### The biaxial strain in the (0001) plane at which Ba2CuO2F (R-3m) reaches a chosen volume per atom

For Ba2CuO2F (R-3m), the volume per atom is to be brought to 21.14 Å³, within 0.01 Å³, by choosing the biaxial strain in the (0001) plane. Calculations with PBEsol in the unnamed code at different settings settle the question. Here the available settings are -1, 0, +1 and +2 %, and results exist for no others.

We begin at 0 % and obtain 21.05 Å³. As the value we have is too low, we use the fact that stretching a crystal usually gives it more volume to decide where to go next. This points to +1 %, for which the calculation gives 21.14 Å³. With this result inside the tolerance, the search is finished.